Search for the pressure that gives Cd3Te2Se (Imm2) the wanted lattice parameter c

For Cd3Te2Se (Imm2), the pressure was sought at which the calculated lattice parameter c equals 6.22 Å within 0.02 Å. All runs used PBEsol in GPAW. Runs are restricted to 0, 2, 4 and 8 GPa.

Starting at 0 GPa, the calculation yields 6.32 Å.
It is known that pressure usually shortens the lattice parameters. With the current value too high, 4 GPa is chosen next and yields 6.16 Å.
A straight line through the last two runs reaches the target at about 2.5 GPa. The nearest available setting is 2 GPa, which gives 6.23 Å.
With this value inside the tolerance, the search is complete.